For CsGeCl3 (R3m), the goal is a minimum direct gap of 1.99 eV, with a tolerance of 0.01 eV. The setting to vary is the biaxial strain in the (0001) plane, and each run is a PBE calculation in VASP. The available runs cover -1.5, -0.75, 0, +0.75 and +1.5 % and nothing in between.

The search opens at 0 %, where the result is 2.08 eV.

The result lies above the target, and one run cannot tell whether to raise or lower the setting. A second run at -1.5 % probes this and gives 2.00 eV. This lies close enough to the target to end the search.